# How the in-plane stress of Si (diamond) depends on biaxial strain in the (110) plane

The question is at which biaxial strain in the (110) plane the in-plane stress of Si (diamond) reaches −6.5 GPa, within 0.6 GPa. I answered it with AM05 calculations in SIESTA 5.4.2. Any run would have to use one of -3, -1.5, +1.5 and +3 %.

At −1.5 %, the first result is −3.2 GPa.

The current value is too high. The relevant fact here is that more stretching needs more tensile stress. Following it, the next setting is −3 %. That run gives −6.2 GPa.

That result meets the target within the tolerance. No further runs are needed.